To find a crystal with a band gap of 1.955 eV, within 0.080 eV, candidates from a set of 13 crystals of space group R3m that contain sulfur are calculated one by one. The calculations use PBEsol in FLEUR. The crystal structures had been relaxed with r2SCAN before these calculations were made.

The following table shows the mean atomic mass of all candidates, known in advance.

\begin{tabular}{lr}
\hline
candidate & mean atomic mass (u) \\
\hline
ZnAlSbS & 61.5 \\
Zn5TeSeS3 & 63.0 \\
AuSbS2 & 95.7 \\
CdPbTeS & 119.8 \\
ZnBeS2 & 34.6 \\
ZnAlPS & 38.8 \\
Hg5TeSeS3 & 130.6 \\
CdSnTeS & 97.7 \\
ZnAlAsS & 49.8 \\
Cd5TeSeS3 & 86.5 \\
GeSnTeS & 87.8 \\
Cd5Te2SeS2 & 96.0 \\
Zn3Be2TeS4 & 47.0 \\
\hline
\end{tabular}

Among crystals of space group R3m that contain sulfur, earlier results suggest that the band gap mostly falls as the mean atomic mass rises. The search uses this to choose the next candidate. The search begins with CdPbTeS, which gives 0.229 eV. The last result is too low, so a crystal with a lower mean atomic mass is next: ZnAlSbS, whose mean atomic mass is 61.5 u. It gives 0.000 eV. The result for ZnAlSbS moved away from the target, against the rule of thumb. So the mean atomic mass is not all that counts, and the search continues. To bring the result up, the search picks a crystal with a lower mean atomic mass: ZnBeS2 (34.6 u). It gives 2.746 eV. A linear estimate from the last two results places the target near a mean atomic mass of 42.3 u. The closest remaining candidate is ZnAlPS, at 38.8 u. It gives 1.981 eV. This crystal fits the search, and no further candidates are needed.